Which share of Ta replaced by Sb gives NaTaO3 (Pnma) a formation energy of -2.534 eV/atom, to within 0.050 eV/atom? PBE runs in VASP settle this. The accessible settings are limited to 0, 25, 50, 75 and 100 %.

A first run at 25 % yields -2.396 eV/atom.

Too high. With one run the direction is unknown, so a second run is made at 0 %. It gives -2.666 eV/atom.

The search ends without a match. Between 0 % and 25 % the result passes through -2.534 eV/atom, but neither run falls within the tolerance. 0 % comes closest with -2.666 eV/atom, and a straight line between the two results suggests about 12 %.